One at a time, 10 crystals that contain tungsten are calculated with r2SCAN+SOC in the unnamed code until one has a density of states near the Fermi level of 0.320 states/eV per atom, within 0.020 states/eV per atom. Relaxation of the structures was done separately, with PBEsol.

Each candidate comes with a known mean atomic mass, listed below.

\begin{tabular}{lr}
\hline
candidate & mean atomic mass (u) \\
\hline
ZrWC2 (P-6m2) & 74.8 \\
RuW (R-3m) & 142.5 \\
TiWC (Cmmm) & 81.2 \\
WSiC2 (P6\_3mc) & 59.0 \\
TaWSi4 (Cmmm) & 79.5 \\
WMo3C4 (Imm2) & 65.0 \\
VW2Si3Ge3 (Cm) & 80.1 \\
TaAl6W (C2/m) & 65.8 \\
TaW2SiGe5 (Cm) & 104.4 \\
TiRu2W (P4/mmm) & 108.5 \\
\hline
\end{tabular}

Among crystals that contain tungsten, a higher mean atomic mass mostly goes with a higher density of states near the Fermi level, according to earlier results. The search uses this.

1. For TiWC, the first candidate, the density of states near the Fermi level is 0.463 states/eV per atom.
2. This is more than the target, which points toward a lower mean atomic mass. WMo3C4, with 65.0 u, gives 0.178 states/eV per atom.
3. A linear estimate from the last two results points to a mean atomic mass of about 73.1 u. The nearest remaining candidate is ZrWC2, at 74.8 u, which gives 0.146 states/eV per atom.
4. The step to ZrWC2 went away from the target despite the rule of thumb. Since the mean atomic mass is not all that counts, the search goes on. Since the result is too low, I moved to a crystal with a higher mean atomic mass, namely VW2Si3Ge3 (80.1 u), which gives 0.312 states/eV per atom.

Being close enough to 0.320 states/eV per atom, this crystal ends the search.